The target is an in-plane stress of 1.265 GPa for BaAgAs (P6_3/mmc), with a tolerance of 0.300 GPa. We vary the biaxial strain in the (10-10) plane and compute each setting with MACE-MPA-0 in MACE. The setup permits runs at -3, -1.5, +1.5 and +3 %. No intermediate or further settings enter the calculation.

We start at -1.5 % and obtain -1.377 GPa. The current value is too low. Since more stretching needs more tensile stress, the search moves to +3 %, which gives 2.186 GPa. A straight line through the two latest runs points to about +1.8 %. The closest available setting, +1.5 %, returns 1.172 GPa. The result meets the target of 1.265 GPa within the tolerance, so the search stops here.